## Target substitution energy: a search among point defects in crystals that contain scandium

Target: a substitution energy of 3.7 eV, within 0.2 eV, among 8 point defects in crystals that contain scandium. Candidates are calculated sequentially with PBE in CP2K 2026.2. Earlier calculations give the following values of change in volume per atom for the candidates.

```
candidate,crystal structure,defect,change in volume (%)
ScInCu2O4,P-3m1,"Sn-doped, −1% biaxial strain in the (0001) plane, cell of 32 atoms",0.56
ScTaMo4,F-43m,"Hf-doped, cell of 24 atoms",-0.01
ScZnInO4,R3m,"Al-doped, cell of 28 atoms",-3.12
ScAlGa2N4,P-42m,"Pb-doped, cell of 32 atoms",3.63
Sc2AlN3,P-3m1,"O-doped, cell of 24 atoms",-0.30
ScAl2P3,P-6m2,"Se-doped, cell of 24 atoms",1.20
Sc3InN4,Pmmm,"Ga-doped, cell of 32 atoms",-1.66
LuSc2F9,Cmmm,"Bi-doped, cell of 24 atoms",6.67
```

In earlier results for point defects in crystals that contain scandium, crystals whose change in volume per atom is larger mostly have a substitution energy that is higher as well. This trend steers the search.

We begin with Bi-doped LuSc2F9, which gives 7.1 eV.

Since the value is too high, Se-doped ScAl2P3 is tried next because of its smaller change in volume per atom of 1.20 %. Its result is −0.6 eV.

Drawing a straight line through the two most recent results points to a change in volume per atom near 4.25 %. We therefore try Pb-doped ScAlGa2N4 (3.63 %) and obtain 3.7 eV.

With this result inside the tolerance, the crystal sought has been found.